Finding the right band gap among crystals that contain calcium

To find which of 8 crystals that contain calcium reached a band gap of 2.6 eV, within 0.1 eV, candidates were calculated singly with HSE06@PBE in GPAW 26.7.0. Before these calculations, the crystal structures had been relaxed with PBE+D3(BJ).

Each candidate's mean atomic mass was already available and is listed below.

| candidate | structure | mean atomic mass (u) |
|---|---|---|
| CaSnF4 | P4/nmm | 39.13 |
| CaI2 | P6_3mc | 97.96 |
| Ca2CdSnCl8 | P4mm | 49.57 |
| Ca4BiI5 | I4/mmm | 100.38 |
| CaCdCl4 | P2/m | 49.05 |
| CaHBr | P4/nmm | 40.33 |
| CaMgCd2Cl8 | P2/m | 47.73 |
| CaClF | P3m1 | 31.51 |

This rule held for crystals that contain calcium in earlier results: those with a higher mean atomic mass mostly had a smaller band gap. It shaped the order of the search.

1. The calculation for CaHBr, the first candidate, gave 5.3 eV.
2. Since the value was above the target, CaI2 was tried next, with a higher mean atomic mass of 97.96 u. The result was 4.6 eV.
3. The value was too high, pointing to a higher mean atomic mass. The next candidate, Ca4BiI5 with 100.38 u, gave 2.6 eV.

With that result, the search had found its crystal after three runs.